A screen of oxygen-doped crystals that contain nitrogen for a chosen substitution energy

The task was to find a crystal with a substitution energy of -1.828 eV, within 0.050 eV, among 8 oxygen-doped crystals that contain nitrogen. Calculations used MACE-MPA-0+D3(BJ) in MACE, one crystal after another.

Each candidate had a change in volume per atom from previous calculations. These values are listed below.

```
candidate  crystal structure                     defect  change in volume (%)
Si3N4                 P6_3/m  O-doped, cell of 28 atoms                   0.6
Si5GeN8                   Pm  O-doped, cell of 28 atoms                   0.5
Sr2BrN                  R-3m  O-doped, cell of 28 atoms                  -0.4
Al2Ga2P3N                 C2  O-doped, cell of 32 atoms                   0.4
Si2SnN4                   Cc  O-doped, cell of 28 atoms                   0.4
Sc4InN5                 C2/m  O-doped, cell of 30 atoms                  -0.4
TiSi5N8                   Pm  O-doped, cell of 28 atoms                   0.2
InAlN2                  P3m1  O-doped, cell of 36 atoms                   0.5
```

For oxygen-doped crystals that contain nitrogen, earlier data linked change in volume per atom and substitution energy. A larger change in volume per atom mostly came with a higher substitution energy. That guided which candidate we tried.

A first calculation on O-doped Sc4InN5 gave a substitution energy of -3.018 eV. The result was below the target. We chose O-doped Si5GeN8, whose change in volume per atom was larger at 0.5 %. It gave -1.859 eV. This crystal met the target of -1.828 eV. The search ended.